Which of 10 point defects in crystals that contain caesium comes to a change in volume per atom of 0.74 %, within 0.10 %, was determined through successive SevenNet-0 calculations in SevenNet, one candidate per run.

Earlier calculations give the distance to the site's neighbours for each candidate, as shown below.

```
candidate   crystal structure                                                                defect  mean distance to neighbours (Å)
CsCdF3       cubic perovskite                                            Ba-doped, cell of 40 atoms                            3.003
Cs4AgAu3O4               Fmm2                                            Pb-doped, cell of 36 atoms                            2.196
Cs2PtBr6                Fm-3m                                             V-doped, cell of 36 atoms                            2.495
CsCl                rock salt                                            Rb-doped, cell of 32 atoms                            3.365
CsPH2O4                P2_1/m                                            Si-doped, cell of 32 atoms                            1.639
Cs3Sb2Br9               P-3m1                                                                25% Mg                            2.762
Cs2ZnBr4                 Pnma                                            Te-doped, cell of 28 atoms                            2.573
Cs2SnCl6                Fm-3m                                            Rb-doped, cell of 36 atoms                            3.761
CsLaS2                   R-3m                                             P-doped, cell of 28 atoms                            2.939
Cs2ClF                   R-3m  Ba-doped, −1.2% biaxial strain in the (0001) plane, cell of 28 atoms                            2.873
```

The choice was guided by earlier results for point defects in crystals that contain caesium, in which a larger distance to the site's neighbours usually accompanied a smaller change in volume per atom.

The first candidate is Cs3Sb2Br9 with 25% Mg, whose change in volume per atom comes out as -3.09 %.

Since the value falls short of the target, the next candidate is Si-doped CsPH2O4, whose distance to the site's neighbours is smaller at 1.639 Å. Its result is 2.85 %.

A straight line through the last two results puts the target at a distance to the site's neighbours of about 2.038 Å. Of the remaining candidates, Pb-doped Cs4AgAu3O4 comes closest with 2.196 Å, and it gives 0.76 %.

Its result meets the target of 0.74 % within the tolerance, which identifies it as the crystal sought.